Which thickness of a film with (110) faces gives SiS2 (I-42d) a minimum direct gap of 4.28 eV, within 0.01 eV? Each run is a PBE0@PBE calculation in GPAW. The crystal structures had been relaxed with PBEsol before these calculations. Runs are limited to 7.6, 9.5, 11.4 and 13.3 Å.

Initial setting 11.4 Å gives 4.31 eV.

Above target. To find the direction, a second run at 7.6 Å: 4.18 eV.

Runs at 7.6 Å and 11.4 Å enclose the target. The run at 9.5 Å in between gives 4.28 eV.

This is within the tolerance, so the search ends.

Runs, in the order made:

| thickness (Å) | minimum direct gap (eV) |
|---|---|
| 11.4 | 4.31 |
| 7.6 | 4.18 |
| 9.5 | 4.28 |